# Search among crystals of space group I-4 for a prescribed minimum direct gap

The minimum direct gap of 13 crystals of space group I-4 is computed candidate by candidate at the r2SCAN level in VASP until a value of 3.5 eV within 0.1 eV is obtained. Earlier calculations provide the volume per atom of every candidate, and these values are collected below.

| candidate | volume per atom (Å³) |
|---|---|
| SiSnSe4 | 29.511 |
| Hf2TaAlO8 | 10.425 |
| ZnIn2Se4 | 27.462 |
| BSbO4 | 13.145 |
| MgHg4S5 | 25.368 |
| GeCO4 | 10.987 |
| NaScW2O8 | 11.675 |
| Hg2GeSe4 | 27.247 |
| Zn5Te4Se | 27.301 |
| HfZnCu2S4 | 19.702 |
| ZnAgPO4 | 13.539 |
| InCuGeSe4 | 25.743 |
| ZnAlGaO4 | 12.441 |

Candidates are selected on the basis that, for crystals of space group I-4, earlier results mostly link a larger volume per atom with a smaller minimum direct gap.

A value of 1.8 eV is obtained for Zn5Te4Se, the first candidate. The result lies below the target, and the next candidate is therefore HfZnCu2S4, whose volume per atom is smaller at 19.702 Å³. A value of 1.8 eV is obtained. A smaller volume per atom is sought next because the value is too low, and NaScW2O8, with a volume per atom of 11.675 Å³, gives 3.7 eV. Taking a straight line through the preceding two results, a volume per atom near 12.520 Å³ is predicted. Among the remaining crystals, ZnAlGaO4 (12.441 Å³) is nearest and yields 3.5 eV. This crystal is therefore the one sought, and the search was ended after four runs.